I want to find, among 8 crystals that contain selenium, one with a band gap of 0.278 eV within 0.005 eV. Each candidate is calculated separately with PBE+D3 in VASP. The geometries come from a prior relaxation with PBE+D3(BJ).

I use the known mean atomic mass of the candidates, given in the following table.

```
candidate          mean atomic mass (u)
BiAsSe2 (P3m1)                   110.46
In4TeSe2S (P3m1)                  97.11
Ga8Se7S (Cm)                      71.42
InCuP2Se6 (P-31c)                 71.41
Sb2Te2Se (R3m)                   115.54
Ga2TeSe (R3m)                     86.50
GeSnSe2S2 (Pm)                    68.90
GaTlSeS (P3m1)                    96.28
```

Earlier results for crystals that contain selenium show that those with a higher mean atomic mass mostly have a smaller band gap. I use this to choose the next candidate.

The first candidate is Sb2Te2Se. Its band gap is 0.163 eV. Too low. I move to a lower mean atomic mass and choose BiAsSe2 (110.46 u), which gives 0.000 eV. Contrary to the rule of thumb, BiAsSe2 brings me further from the target. I note that the mean atomic mass is not all that counts and carry on. To bring the value up I need a lower mean atomic mass, so I calculate GaTlSeS (96.28 u) and find 0.184 eV. The straight line through the last two results crosses the target at a mean atomic mass of about 89.04 u. I therefore calculate Ga2TeSe (86.50 u), which gives 0.276 eV. This is the crystal I was looking for, found after four runs.